At which shear strain between [100] and [010] does the mean nearest-neighbour distance of CoRhRu2 (P2/m) reach 2.55 Å? A deviation of 0.01 Å is allowed. The runs use LDA in VASP. The settings at which a calculation may be performed are restricted to 0, +1.12, +2.25 and +3.38 %.

At +1.12 %, the first run yields 2.58 Å. Too high so far. One point cannot show the trend. The next run is at 0 %, and it gives 2.59 Å. The result got worse. The search turns around to +3.38 %. The value there is 2.55 Å. The target is 2.55 Å, and this is within the tolerance. We stop here.